**Search for the biaxial strain in the (100) plane that gives SiGeO4 (P-42_1m) a target electronic permittivity**

The question is at which biaxial strain in the (100) plane the electronic permittivity of SiGeO4 (P-42_1m) reaches 3.831, within 0.007. Calculations with PBEsol in VASP answer it. Runs are possible only at the following settings: -1.6, -0.8, 0, +0.8 and +1.6 %.

A first run at 0 % gives 3.892. The result lies above the target. The direction of change is not yet known. A second run follows at -0.8 %. It gives 3.858.

A straight line through the last two runs reaches the target at about -1.44 %. The nearest available setting is -1.6 %. It gives 3.831. This value is within the tolerance around the target of 3.831. The search is complete after three runs.